## Finding a target longitudinal speed of sound among crystals of three elements

Using LDA in CP2K, I compute the longitudinal speed of sound of one candidate after another among 10 crystals of three elements until one is at 3.8 km/s to within 0.1 km/s.

Here is the mean nearest-neighbour distance of each candidate, as known from earlier work:

```
candidate	structure	mean nearest-neighbour distance (Å)
GaIn3As4	P-43m	2.521
ZnSnSb2	I-42d	2.650
In4Sb3P	Pmm2	2.669
MgGeN2	P3m1	1.854
GaAlAs2	P-4m2	2.435
RbCdBr3	cubic perovskite	2.925
AlIn2P3	P3m1	2.433
TiSiO4	F-43m	1.641
Al4As3P	R3m	2.403
Al4Sb3As	R3m	2.563
```

I go by a trend among crystals of three elements: a larger mean nearest-neighbour distance usually comes with a lower longitudinal speed of sound. Candidate 1 is RbCdBr3. Result: 3.4 km/s. That is too low, so next is a crystal with a smaller mean nearest-neighbour distance: In4Sb3P, at 2.669 Å. It gives 3.8 km/s. Good enough: this crystal meets the target, and it took two runs.